Matching a prescribed surface energy within a set of films that contain gallium

The aim is a surface energy of 1.4 J/m² (within 0.1 J/m²) among 12 films that contain gallium. MACE-MPA-0 calculations in MACE treat one candidate at a time. The table below lists the mean nearest-neighbour distance of each candidate, known from earlier calculations.

| candidate | crystal structure | film | mean nearest-neighbour distance (Å) |
|---|---|---|---|
| Al2Ga2PN3(11-20) | P3m1 | 6.6 Å | 1.9231 |
| CsGaS2(001) | C2/c | 13.8 Å | 2.5908 |
| AlGaIn3As5(11-20) | R3m | 6.3 Å | 2.5332 |
| AlGa5N6(10-10) | P31m | 4.8 Å | 1.8703 |
| Al2GaAsN2(100) | P2_1 | 5.2 Å | 2.0247 |
| GaSb(110) | zinc blende | 17.3 Å | 2.6667 |
| Ga2Ni3Sb2(001) | C2/m | 5.1 Å | 2.4605 |
| ZnGaCuIr(100) | I-4m2 | 3.8 Å | 2.5404 |
| GaN(10-10) | wurtzite | 8.4 Å | 1.8885 |
| Sc2GaInO6(10-10) | P-3m1 | 11.7 Å | 2.0417 |
| GaIn4Sb5(100) | I-4m2 | 4.6 Å | 2.7790 |
| VGaC2(10-10) | P6_3mc | 14.3 Å | 1.9003 |

Among films that contain gallium, a larger mean nearest-neighbour distance has mostly gone with a lower surface energy in earlier results. The choice of candidates follows this trend.

First in line is CsGaS2(001), with a surface energy of 0.4 J/m².

Since the value is too low, AlGa5N6(10-10) is tried next, having a smaller mean nearest-neighbour distance of 1.8703 Å. It yields 1.6 J/m².

Linear estimation from the latest pair suggests a mean nearest-neighbour distance near 1.9904 Å, so Al2GaAsN2(100) (2.0247 Å) is next, yielding 0.5 J/m².

Following a straight line through the last two results points to a mean nearest-neighbour distance of roughly 1.8984 Å. The nearest candidate, VGaC2(10-10) with 1.9003 Å, gives 1.5 J/m².

Since this agrees with the target of 1.4 J/m², the search ends with this crystal.